Goal: among 8 crystals of space group Pm, a crystal with a formation energy of -0.28 eV/atom (within 0.05 eV/atom). Each candidate was run singly with PBEsol in VASP.

Values of mean nearest-neighbour distance from earlier calculations, one per candidate:

```
candidate,mean nearest-neighbour distance (Å)
MgCd2HgTe4,2.7998
La2C2BrN4Cl,1.8607
TiSn2Pb3O9,2.0604
Al6Sb4AsP,2.5262
Ga7BN8,1.8251
ScAl6GaN8,1.9036
TiTaSiGe,2.5225
AlIn2Sb3,2.7336
```

Earlier results for crystals of space group Pm showed that those with a larger mean nearest-neighbour distance mostly had a higher formation energy. This guided the choice of candidates.

Started with La2C2BrN4Cl, which gave -1.29 eV/atom.

Result too low. Moved to a larger mean nearest-neighbour distance with TiTaSiGe (2.5225 Å): -0.53 eV/atom.

From a straight line through the last two points, the target lay at a mean nearest-neighbour distance of about 2.7402 Å. AlIn2Sb3, at 2.7336 Å, was the closest match left, and it gave -0.08 eV/atom.

Linear estimate from the last two results: target at a mean nearest-neighbour distance of about 2.6398 Å. Closest remaining candidate was Al6Sb4AsP (2.5262 Å). Result: -0.20 eV/atom.

Stopped the search after four runs. The results and the search rule placed the mean nearest-neighbour distance of the wanted crystal between 2.5225 Å and 2.5262 Å. No remaining candidate had a mean nearest-neighbour distance in that range. The closest was Al6Sb4AsP, with -0.20 eV/atom.